# Searching among crystals that contain arsenic for a crystal with a target estimated Vickers hardness

The task is to find, among 10 crystals that contain arsenic, one with an estimated Vickers hardness of 5.34 GPa ± 0.20 GPa. Candidates are calculated one after another with MACE-MPA-0 in MACE.

For each candidate, the table lists the bulk modulus obtained in earlier calculations.

| candidate | bulk modulus (GPa) |
|---|---|
| B5Sb2AsP2 (R3m) | 140 |
| Al2Ga4SbAs2P3 (Cm) | 74 |
| In6As3P2N (P31m) | 62 |
| Al2AsP (R3m) | 91 |
| Al2InSb2As (Cm) | 50 |
| Al2GaIn3As6 (P-4m2) | 61 |
| Ga5SbAs2P2 (R3m) | 64 |
| AlB4AsP4 (Imm2) | 114 |
| In5SbAs4 (R3m) | 48 |
| Ga4B2SbAsP4 (C222) | 71 |

Earlier results for crystals that contain arsenic show that those with a higher bulk modulus mostly have a higher estimated Vickers hardness. This guides the choice of the next candidate.

In5SbAs4 is calculated first, and its estimated Vickers hardness is 2.83 GPa. The value is too low. We move to a higher bulk modulus and take Al2Ga4SbAs2P3 (74 GPa), which gives 5.43 GPa. This value satisfies the tolerance, and the search among the crystals stops with this one.